To identify a crystal with a longitudinal speed of sound of 3.620 km/s (tolerance 0.080 km/s) among 14 crystals of space group Cm that contain arsenic, MACE-MPA-0+D3(BJ) calculations were run in MACE for one candidate at a time.

Values of the mean nearest-neighbour distance from earlier calculations are given for all candidates in the table that follows.

```
candidate       mean nearest-neighbour distance (Å)
Zn3In3AsP2Te3                                2.4853
Ga6AsP5                                      2.3633
Al8AsP7                                      2.3593
Zn3In3As2PTe3                                2.5030
Ga2InSb2As                                   2.5721
GaIn4Sb3As2                                  2.6381
Al3In3Sb2As2P2                               2.4870
AlGa3In2Sb2As4                               2.5228
Ga5AsP4                                      2.3669
GaIn4Sb2As3                                  2.6159
AlGa3In2Sb5As                                2.6200
Ga5InAs5P                                    2.4451
Al3Ga3SbAs5                                  2.4649
Ga3In3AsP5                                   2.4192
```

The choice was guided by earlier results for crystals of space group Cm that contain arsenic, in which a larger mean nearest-neighbour distance mostly went with a lower longitudinal speed of sound. Starting with Zn3In3As2PTe3, we obtained 4.001 km/s. Since the value exceeded the target, the next candidate had a larger mean nearest-neighbour distance. This was AlGa3In2Sb2As4 (2.5228 Å), which gave 4.237 km/s. With AlGa3In2Sb2As4, the value departed from the target, contrary to the guide. Since the mean nearest-neighbour distance was evidently not the only influence, more candidates were tried. The next candidate, Ga2InSb2As, was chosen for its larger mean nearest-neighbour distance of 2.5721 Å, because the previous value was too high. It gave 3.811 km/s. A linear estimate from the two most recent results put the target near a mean nearest-neighbour distance of 2.5942 Å. The closest remaining candidate was GaIn4Sb2As3, with 2.6159 Å, which yielded 3.740 km/s. The result was too high, so a crystal with a larger mean nearest-neighbour distance was chosen next: AlGa3In2Sb5As, with a mean nearest-neighbour distance of 2.6200 Å. It gave 3.956 km/s. The result of AlGa3In2Sb5As did not follow the expected trend and moved away from the target. This indicated that the mean nearest-neighbour distance did not account for everything, and the search proceeded. As the last result was too high, the search moved to a larger mean nearest-neighbour distance and took GaIn4Sb3As2 (2.6381 Å), giving 3.634 km/s. This crystal met the requirement, and the search ended after six runs.